For Fe2PdPt (P4/mmm), which biaxial strain in the (100) plane gives a Fermi velocity of 4.205 ×10⁵ m/s? A result within 0.010 ×10⁵ m/s counts. We find out with PBEsol in Quantum ESPRESSO. Pick from -3, -2, -1 and 0 %. Those are the only settings we can run.

We start at 0 %. The result is 4.313 ×10⁵ m/s. The first run sat at one end of the settings, and the value was too high. There is nowhere to go but the other way. So the next run uses -1 %, which gives 4.289 ×10⁵ m/s. Right direction, not far enough. We continue to -2 % and get 4.233 ×10⁵ m/s. We moved in the right direction but fell short. So we go on to -3 %. It gives 4.159 ×10⁵ m/s. So no setting hits the target. The target, 4.205 ×10⁵ m/s, falls between the results for -3 % and -2 %, two neighbouring settings, but both miss by more than the tolerance. The best we have is -2 %, which gives 4.233 ×10⁵ m/s. A straight line between the two results would reach the target near -2.4 %.